Share of Sr replaced by Ba and the mean nearest-neighbour distance of Sr2ZnS3 (Pnma)

The share of Sr replaced by Ba required for Sr2ZnS3 (Pnma) to have a mean nearest-neighbour distance of 2.6438 Å, within a tolerance of 0.0030 Å, is found through a series of PBE calculations in CP2K 2026.2. Runs can be carried out at 0, 12.5, 62.5, 87.5 and 100 %, and at no other setting.

Starting at 100 %, the calculation returns 2.6531 Å.

The value from the first run, made at the end of the available range, is too high. The search accordingly moves to the settings that remain on one side, beginning with 62.5 %, which gives 2.6250 Å.

A straight line through the last two runs reaches the target at about 88 %. The nearest available setting is 87.5 %, which gives 2.6446 Å.

This value lies within the tolerance of the target, so the search stops here.